Search over biaxial strain in the (0001) plane for a set maximum atomic spin moment in CaMn2As2 (P-3m1)

The target is a maximum atomic spin moment of 4.025 μB for CaMn2As2 (P-3m1), with a tolerance of 0.006 μB. The setting varied is biaxial strain in the (0001) plane. Each run is an rSCAN calculation in VASP. PBE was used for the preceding structure relaxation. Runs are available only at -2, -1, 0, +1 and +2 %.

The search starts at +1 %. The result there is 4.055 μB. Too high. A single run cannot show the direction, so +2 % is tried next. It gives 4.081 μB. By a straight line through the last two results, the target lies at about −0.2 %. 0 % is the nearest setting that can be used. It gives 4.028 μB. 0 % gives 4.028 μB, which matches 4.025 μB within the tolerance. The search used three runs.